Which share of Ag replaced by Cd puts the density of ScAgSn (P-62m) at 7.00 g/cm³, allowing 0.02 g/cm³ either way? Runs with PBEsol in GPAW provide the answer. The calculations could be run only at 0, 33.3, 66.7 and 100 %.

The search begins at 100 %, which gives 6.86 g/cm³.

The first run sat at one end of the range of settings, and its result came out too low. That leaves settings on one side only. The next run, at 66.7 %, gives 7.01 g/cm³.

The value falls within the tolerance. With two runs, the search is complete.